Using PBE+D3(BJ) in CP2K 2026.2, I searched for the biaxial strain in the (100) plane at which the calculated volume per atom of BaSrF4 (P4/mmm) equals 18.815 Å³ to within 0.030 Å³. Calculations can be carried out only at the following settings: -1, 0, +1 and +2 %.

My first run used 0 % and gave a value of 18.608 Å³. It is known that stretching a crystal usually gives it more volume. As my value so far was too low, I moved to +2 %, where the calculation gave 19.062 Å³.

The last two runs, joined by a straight line, point to about +0.9 %. At +1 %, the closest available setting, I obtained 18.807 Å³. This lies within the tolerance around the target of 18.815 Å³, so I ended the search after three runs.